# Searching crystals that contain gallium for a target shear modulus

One at a time, 12 crystals that contain gallium are calculated with PBEsol in VASP until one shows a shear modulus of 17.78 GPa, within 2.00 GPa. Listed below is the formation energy of each candidate, taken from earlier calculations.

```
candidate	structure	formation energy (eV/atom)
Al3GaAg4O8	R-3m	-1.874
AlGaAu	P4mm	-0.189
GaIn3As3P	R3m	-0.191
YGaAu	P6_3/mmc	-0.852
Ga3In2N5	R3m	-0.307
NbGaPb2O6	P4/mmm	-1.952
Al3Ga2AsP4	Cm	-0.472
Ga4In3Sb7	R3m	-0.075
AlGa2Sb3	Imm2	-0.113
ScGa3	Cu3Au type	-0.552
Al2Ga3Sb3As2	Cm	-0.197
GaAlSb2	R-3m	0.027
```

Among crystals that contain gallium, a higher formation energy has mostly gone with a lower shear modulus in earlier results, and this guides the search.

The search starts with Al3Ga2AsP4, which gives 46.93 GPa. Since the result is too high, the next candidate has a higher formation energy. This is GaAlSb2, at 0.027 eV/atom, and it gives 17.96 GPa. Since this is within the tolerance of the target value, this crystal is the one that was looked for, found after two runs.